# Finding the share of B replaced by Ga that gives AlB3N4 (Amm2) its wanted lattice parameter c

Which share of B replaced by Ga gives AlB3N4 (Amm2) a lattice parameter c of 8.87 Å, within 0.08 Å, is the question here, and calculations with PBE in GPAW settle it. We restrict the runs to 0, 33.3, 66.7 and 100 %, and no intermediate settings are computed.

A first run at 0 % returns 7.77 Å. With the first run at the edge of the range and its value too low, every remaining candidate lies on one side. The search turns to 33.3 % and obtains 8.47 Å. From the last two runs, a linear estimate gives about 52 %. The nearest setting we can use is 66.7 %, which yields 8.69 Å. Drawing a straight line through the two latest results puts the target near 94 %. At 100 %, the closest setting on offer, the result is 9.10 Å. No available setting meets the target. The target of 8.87 Å lies between the results for 66.7 % and 100 %, which are neighbours, and 66.7 % comes closest with 8.69 Å. Linear interpolation between them places the target near 81 %.